Searching crystals of space group P-3m1 that contain oxygen for a given band gap

The goal: among 8 crystals of space group P-3m1 that contain oxygen, find a band gap of 4.14 eV. Within 0.06 eV is fine. The band gap comes from HSEsol, run in the unnamed code, candidate by candidate. One thing to know: the crystal structures came from an earlier relaxation with PBE.

For each candidate we already know the mean atomic mass. Here it is:

| candidate | mean atomic mass (u) |
|---|---|
| Zr2HfO6 | 50.8 |
| SrMgNb2Pb2O9 | 57.1 |
| Mn2NiO3 | 36.1 |
| GaInCu2O4 | 47.0 |
| Sr2MgNb2PbO9 | 49.1 |
| Sr3MgNb2O9 | 41.1 |
| Zr2TiO6 | 36.3 |
| AlGaCu2O4 | 36.0 |

Earlier results for crystals of space group P-3m1 that contain oxygen show a pattern. Those with a higher mean atomic mass mostly have a larger band gap. We use that to pick the next candidate.

Start with Mn2NiO3. It comes out at 2.84 eV. The value is too low, so we move to a higher mean atomic mass. We take GaInCu2O4 (47.0 u) and get 1.58 eV. The rule of thumb didn't hold for GaInCu2O4. Its result is further from the target. The mean atomic mass alone doesn't decide it. We carry on. With the value below the target, SrMgNb2Pb2O9 is chosen for its higher mean atomic mass of 57.1 u. Its result is 4.12 eV. That matches 4.14 eV. This is the one. It took three runs.